Sought: the strain along [111] under uniaxial stress at which Li2Te (antifluorite) has a phonon-limited hole mobility at 300 K along the stress of 67.5 cm²/(V s), within 7.0 cm²/(V s). Calculations with PBEsol in Quantum ESPRESSO 7.5. The mobility also draws on other calculations: HSE06 bands from VASP, and GGA electron–phonon couplings from Quantum ESPRESSO. Runs are possible only at -1.2, 0, +1.2 and +2.4 %.

The first run, at -1.2 %, gives 83.0 cm²/(V s).

The first run used the extreme setting, and its value was too high, so only settings on one side remain. Next is +1.2 %, giving 30.5 cm²/(V s).

A straight line through the last two runs reaches the target at about -0.5 %. The nearest available setting, 0 %, gives 48.7 cm²/(V s).

Between -1.2 % and 0 % the result passes 67.5 cm²/(V s), but neither setting is close enough. Best available: -1.2 %, 83.0 cm²/(V s). Estimated crossing by linear interpolation: about -0.7 %.